Our task is to find, among 13 films with (11-20) faces, a crystal with a surface energy of 1.0 J/m², within 0.1 J/m². Each candidate is calculated in turn with PET-OMat-S+D3(BJ), using UPET 0.3.1. The following table summarises the mean nearest-neighbour distance for all candidates, as obtained in earlier calculations.

| candidate | crystal structure | film | mean nearest-neighbour distance (Å) |
|---|---|---|---|
| Cd4HgS5(11-20) | R3m | 8.4 Å | 2.49 |
| CdTe(11-20) | wurtzite | 7.0 Å | 2.79 |
| CaBe2As2(11-20) | P-3m1 | 7.7 Å | 2.36 |
| ZnGeN2(11-20) | R3m | 9.6 Å | 1.86 |
| La2ZnP2Te(11-20) | P-6m2 | 9.2 Å | 2.56 |
| LiInTe2(11-20) | P3m1 | 4.6 Å | 2.71 |
| Cd3TeSeS(11-20) | P3m1 | 8.7 Å | 2.60 |
| LiScS2(11-20) | R-3m | 3.7 Å | 2.39 |
| ZnHgO2(11-20) | P3m1 | 5.0 Å | 1.94 |
| LaLuO3(11-20) | P3m1 | 5.6 Å | 2.17 |
| GaInSb2(11-20) | R3m | 11.4 Å | 2.70 |
| AlGa2In2P5(11-20) | R3m | 4.0 Å | 2.37 |
| AlIn3P4(11-20) | P3m1 | 4.1 Å | 2.44 |

Within films with (11-20) faces, earlier results show that a lower surface energy is mostly found together with a larger mean nearest-neighbour distance, and we let this guide the choice.

We start with LiInTe2(11-20), whose surface energy comes out as 0.3 J/m². Since the value is too low, the search turns to a smaller mean nearest-neighbour distance, choosing LaLuO3(11-20) (2.17 Å). It gives 1.4 J/m². The straight line through the two most recent results reaches the target at a mean nearest-neighbour distance of about 2.37 Å. Choosing the nearest remaining crystal, AlGa2In2P5(11-20) with 2.37 Å, we find 0.8 J/m². By a linear estimate from the last two results, the target should lie at a mean nearest-neighbour distance of about 2.30 Å. The candidate left that comes nearest is CaBe2As2(11-20), with 2.36 Å, and its result is 1.0 J/m². The result lies close enough to the target of 1.0 J/m², and this crystal is therefore the one sought.